Calculations with SCAN in GPAW 26.7.0, made for one candidate at a time, are to find which of 9 crystals that contain nitrogen has an effective electron mass of 0.29 mₑ, within 0.02 mₑ. All structures used here had first been relaxed with PBE.

For each candidate the band gap is already known from earlier work of this kind and appears in the table that follows.

| candidate | structure | band gap (eV) |
|---|---|---|
| NaCNO | R3m | 4.82 |
| MgGeN2 | P3m1 | 0.35 |
| AlGa2AsPN | C222_1 | 1.06 |
| ScInN2 | P3m1 | 1.63 |
| Na2LiC3N3O3 | Cm | 4.92 |
| Al5GaN6 | P31m | 4.24 |
| LiCNO | R3m | 5.20 |
| NaNO2 | Imm2 | 2.86 |
| AlGaInN3 | Cm | 1.62 |

Previous results for crystals that contain nitrogen show band gap and effective electron mass rising mostly together, those with a larger band gap having a larger effective electron mass. This guides the selection.

1. For LiCNO, the first candidate, the calculated effective electron mass is 0.67 mₑ.
2. The result is too high. The next candidate therefore has a smaller band gap: Al5GaN6, at 4.24 eV, which gives 0.29 mₑ.

The result agrees with 0.29 mₑ within the tolerance, which identifies this crystal as the one sought.